The aim is the pressure at which H3C4S3N (P2_1/c) has a minimum direct gap of 1.047 eV (tolerance 0.020 eV). Runs were done with mTASK in VASP 6.6.1. The input structures are HSE06+D3-relaxed. The setting can only take the values 0, 0.5, 1 and 2 GPa.

A first run at 0 GPa yields 1.372 eV. Result of the first run is too high, and it was taken at the outermost setting. The search therefore continues on the only side left, with 0.5 GPa, giving 1.262 eV.

From a linear estimate the target lies at about 1.48 GPa, so next is 1 GPa, the closest available. It gives 1.175 eV. A straight line through the last two runs hits the target at about 1.74 GPa. The nearest available setting is 2 GPa, which gives 1.034 eV. That is within the tolerance of the target, so the search stops here after four runs.